We have 15 crystals of four elements and want one whose band gap is 2.281 eV, plus or minus 0.100 eV. One candidate at a time, we calculate it with r2SCAN+D3(BJ) in GPAW. We took the structures as relaxed with PBE and then ran the calculations on them. Here's the mean atomic mass of each candidate, known before we start.

| candidate | structure | mean atomic mass (u) |
|---|---|---|
| BaNaGaF6 | P312 | 38.23 |
| Al3Ga2As3P2 | Imm2 | 50.71 |
| Mg2Zn2SeS3 | Pm | 44.32 |
| AlIn2AsP2 | Cm | 65.58 |
| Ga4SbAs2P | Amm2 | 72.68 |
| Li2PbAsN | P4/mmm | 62.00 |
| SiGeSnO6 | P1 | 35.05 |
| MgCdSeS | P3m1 | 61.94 |
| Ga4Sb4As3P5 | Cm | 71.60 |
| AlGa3As2N2 | P3m1 | 51.75 |
| AlGaTlP3 | Imm2 | 65.67 |
| La2Al4Cu3Ag3 | Amm2 | 75.00 |
| AlGaIn2As4 | Pm | 78.25 |
| Al2GaP2N | I-4m2 | 33.27 |
| La2Al4Ag3Au3 | Amm2 | 108.36 |

Earlier results for crystals of four elements show that those with a higher mean atomic mass mostly have a smaller band gap. That gives us a way to choose the next candidate.

1. For the first run we take La2Al4Ag3Au3 and get 0.000 eV.
2. We're under the target, so the next candidate should have a lower mean atomic mass. AlGaIn2As4 has 78.25 u, and it comes out at 0.330 eV.
3. The result is below the target, so we pick a crystal with a lower mean atomic mass, namely Al3Ga2As3P2 at 50.71 u, and get 1.686 eV.
4. The linear estimate says a mean atomic mass of about 38.63 u. The best match left is BaNaGaF6, with 38.23 u, and it comes out at 6.728 eV.
5. The value is above the target, so we move to Mg2Zn2SeS3, with its higher mean atomic mass of 44.32 u. It gives 2.513 eV.

Think of it as an interval on the number line, from 44.32 u to 50.71 u. That's where the mean atomic mass ought to be, given the results and the rule behind the search. Every untried candidate lies outside it. The nearest point we actually reached is Mg2Zn2SeS3, at 2.513 eV, so the search ends there.